We want to find the biaxial strain in the (0001) plane at which AlGaIn5N7 (R3m) has a density of 6.44 g/cm³, within 0.02 g/cm³. To find it, we use calculations with MACE-MPA-0, carried out in MACE 0.3.16. Calculations are available only at the following settings: -2.4, -1.2, 0, +1.2 and +2.4 %.

We start at 0 % and obtain 6.22 g/cm³.

The value so far is too low. Since stretching a crystal usually lowers its density, the next setting should lie on the side this indicates, so we try -2.4 %. It gives 6.43 g/cm³.

This lies close enough to the target, and we stop here.